## Searching films that contain fluorine for a target ionisation energy

Which of 10 films that contain fluorine has an ionisation energy of 8.18 eV, within 0.20 eV? Ionisation energy is calculated one candidate at a time with r2SCAN in the unnamed code. From earlier calculations, the candidates have the following band gaps.

```
candidate	crystal structure	film	band gap (eV)
K2TiF6(10-10)	P-3m1	9.9 Å	5.5
BaAlGeF(101)	P4/nmm	7.7 Å	0.1
RbSrCO3F(11-20)	P-6m2	13.2 Å	4.3
KAlF4(100)	–	7 Å, F at the surface	7.5
SrGeF6(110)	Fm-3m	14.9 Å	5.7
Cs2SiF6(110)	Fm-3m	12.5 Å	7.5
Cs2TlMoF6(110)	Fm-3m	13.5 Å	1.7
MgFeF4(100)	Cmmm	13.3 Å	0.4
Sr2Fe2Se2OF2(100)	I4/mmm	4.0 Å	0.3
BaZnF4(010)	Cmc2_1	21.8 Å	5.4
```

For films that contain fluorine, earlier results link a larger band gap mostly to a higher ionisation energy, which guides the next choice. The first candidate, K2TiF6(10-10), gives 7.85 eV. The value lies below the target, and a candidate with a larger band gap is taken: SrGeF6(110) (5.7 eV), which gives 8.27 eV. This is the crystal sought, found after two runs.